## Minimum direct gap of GaIn3P4 (Amm2) as a function of biaxial strain in the (001) plane

Calculations with PBEsol in VASP are used to find the biaxial strain in the (001) plane at which GaIn3P4 (Amm2) attains a minimum direct gap of 0.531 eV, to within 0.004 eV. Runs can be carried out at 0, +0.75, +1.5 and +2.25 %, and at no other setting.

A first calculation at 0 % yields 0.543 eV.

The value from the first run, made at the end of the available range, is too high. The search accordingly moves to the settings that remain on one side, beginning with +0.75 %, which gives 0.532 eV.

The target of 0.531 eV is thereby met within the tolerance, and the search ends after two runs.